A screen of films with (110) faces by ionisation energy

The goal was to find, among 12 films with (110) faces, a crystal with an ionisation energy of 3.90 eV, give or take 0.20 eV. Candidates were calculated one by one with r2SCAN+D3(BJ)-ATM in the unnamed plane-wave code.

Below are the candidates together with their band gap, as found in earlier calculations.

\begin{tabular}{lrrr}
\hline
candidate & crystal structure & film & band gap (eV) \\
\hline
YSc4GaN6(110) & – & 9 Å, Ga at the surface & 0.8 \\
CdGeAs2(110) & I-42d & 4.2 Å & 1.2 \\
Sc4InN5(110) & I4/mmm & 9.1 Å & 1.2 \\
BSbO4(110) & I4\_1/amd & 4.4 Å & 2.1 \\
Ca2Ge3O8(110) & C2/m & 10.3 Å & 3.8 \\
InAgSe2(110) & I-42d & 10.7 Å & 1.3 \\
HC2N3(110) & Cmc2\_1 & 7.7 Å & 3.4 \\
ThCl4(110) & I4\_1/amd & 17.9 Å & 4.1 \\
K2O(110) & antifluorite & 11.2 Å & 1.4 \\
ScAlN2(110) & P4/mmm & 6.4 Å & 1.7 \\
CuBSe2(110) & I-42d & 9.3 Å & 1.3 \\
ScInN2(110) & P4/mmm & 6.9 Å & 0.1 \\
\hline
\end{tabular}

Previous calculations on films with (110) faces had shown a tendency for the ionisation energy to be higher when the band gap was larger. That tendency guided which candidate came next.

1. The first candidate was YSc4GaN6(110), with an ionisation energy of 4.40 eV.
2. With the result too high, the next pick was ScInN2(110), whose band gap was smaller at 0.1 eV. It gave 3.81 eV.

The match was close enough to 3.90 eV, and the search among the crystals ended with this one.